We seek, among 15 crystals that contain titanium, a crystal with a density of 5.166 g/cm³ to within 0.200 g/cm³. Each candidate is calculated in turn with PET-MAD-S 1.6, using UPET 0.3.1.

The table below lists the mean atomic mass, already known, for each of the candidates.

| candidate | structure | mean atomic mass (u) |
|---|---|---|
| ZrHfTiN3 | Imm2 | 60 |
| HfTi2CN2 | I4/mmm | 52 |
| Hf2Ti6CN3 | C2/m | 58 |
| TiVCN | R3m | 31 |
| TiNb3 | P4/mmm | 82 |
| HfTi2WO8 | Cm | 49 |
| TiMoN2 | R3m | 43 |
| TiTaAl2 | Amm2 | 71 |
| Ti3SiO8 | C222 | 25 |
| TiTaRu2 | P4/mmm | 108 |
| Ti2VC3 | I4/mmm | 30 |
| Ti2VGe6 | C222 | 65 |
| SrCa2Ti3O9 | Amm2 | 30 |
| HfTiW2O8 | Cmmm | 60 |
| HfTiAsC | P3m1 | 78 |

In earlier results for crystals that contain titanium, the mean atomic mass and the density have mostly risen together, so that a higher mean atomic mass points to a higher density. This serves as a guide for the search. The first candidate is TiTaAl2, whose density comes out as 7.200 g/cm³. This is too high, so a crystal with a lower mean atomic mass comes next: HfTi2WO8, whose mean atomic mass is 49 u. It gives 6.352 g/cm³. As the last result is too high, we move to TiVCN, whose mean atomic mass is lower at 31 u, and obtain 5.572 g/cm³. Since the result exceeds the target, we turn to a lower mean atomic mass and take Ti3SiO8, with 25 u, which gives 3.916 g/cm³. As the last result is too low, we move to Ti2VC3, whose mean atomic mass is higher at 30 u, and obtain 5.141 g/cm³. That agrees with 5.166 g/cm³ within the tolerance, so this crystal is the one we were looking for.